Using PET-OMat-S+D3(BJ) in UPET, I looked for the biaxial strain in the (0001) plane at which the volume per atom of AlGa5N6 (P31m) equals 11.20 Å³ to within 0.02 Å³. Only the following settings could be computed: -0.75, 0, +0.75 and +1.5 %.

At 0 %, the result is 11.32 Å³. So far the value was too high. It is well established that stretching a crystal usually gives it more volume, so the next setting to try was -0.75 %, and it gave 11.19 Å³. That result lies within the tolerance, so two runs were all it took.